Among 14 crystals of four elements, we look for one whose formation energy comes to -3.4722 eV/atom within 0.1000 eV/atom, calculating the formation energy with r2SCAN in VASP for one candidate after another.

The table below lists the mean atomic mass, already known, for each of the candidates.

```
candidate     structure  mean atomic mass (u)
ScInAg2S4        P222_1                 62.97
LaLuSc2O6            Pm                 49.98
LuScSi2O7          C2/m                 35.28
BaHfFe2O6           R32                 52.35
Sc4In2BN7          I4mm                 37.02
Pd2Sb2TeSe         P2_1                110.49
AlB2PN2            P3m1                 17.93
Ca2YPC           P4/mmm                 42.41
Nb3W3C2N4            Cm                 75.86
HfTiVN3            I4mm                 53.22
Y2ScInN4            R3m                 49.20
Ni2Cu3Ag4Sn3       P3m1                 91.30
GaIn2Sb2P         I-4m2                 95.64
Al2CuPSe2         I-4m2                 51.07
```

Previous calculations on crystals of four elements indicate that the formation energy is mostly higher where the mean atomic mass is higher. This relation, limited to crystals of four elements, is used to choose the next candidate.

The search starts with Y2ScInN4, and the result is -1.5207 eV/atom. This is too high, so a crystal with a lower mean atomic mass comes next: LuScSi2O7, whose mean atomic mass is 35.28 u. It gives -3.4983 eV/atom. The value lies within the tolerance, so this is the crystal the search was meant to find.